## The pressure at which Sn3Bi2 (Pn-3m) reaches a given lattice parameter a

At what pressure does the lattice parameter a of Sn3Bi2 (Pn-3m) come to 7.1423 Å, within 0.0060 Å? This is answered by calculations with PBEsol, carried out in Quantum ESPRESSO. Calculations exist at 0, 0.5, 1 and 2 GPa. Settings in between were not run.

The first setting tried is 0 GPa, and the result is 7.2050 Å. Because pressure usually shortens the lattice parameters, a value that is too high tells us which side to search next. The next setting is 1 GPa, with a result of 7.1458 Å. This is within the tolerance, and the search ends after two runs.